We seek, among 11 crystals that contain chlorine, a crystal whose minimum direct gap equals 8.2 eV to within 0.2 eV, calculating the minimum direct gap of each candidate in turn with GPAW 26.7.0 using PBE0@PBE. The structures had been optimised beforehand with PBEsol, a different method from that of the present calculations.

The mean atomic mass of every candidate is already known and is listed in the following table.

| candidate | mean atomic mass (u) |
|---|---|
| CsLaAsCl (R3m) | 96 |
| Ag2AuCl3 (Cmcm) | 87 |
| BaClF (P4/nmm) | 64 |
| SrClF (P4/nmm) | 47 |
| Hg2P3Cl (C2/c) | 88 |
| Cs3Sb2Cl9 (P321) | 69 |
| CaClF (P4/nmm) | 32 |
| LiAgCl2 (R-3m) | 46 |
| Ba2NCl (R-3m) | 81 |
| CsRbBa2Cl6 (P4/mmm) | 71 |
| CaCl2 (fluorite) | 37 |

Among crystals that contain chlorine, earlier results indicate that a higher mean atomic mass mostly goes together with a smaller minimum direct gap, which served as a guide in selecting the next candidate.

1. Beginning with LiAgCl2, one obtains a minimum direct gap of 5.4 eV.
2. Because the last value is too low, CaClF is chosen next for its lower mean atomic mass of 32 u, yielding 8.1 eV.

As this result meets the target within the tolerance, this crystal is the one being looked for, and the search was complete after two runs.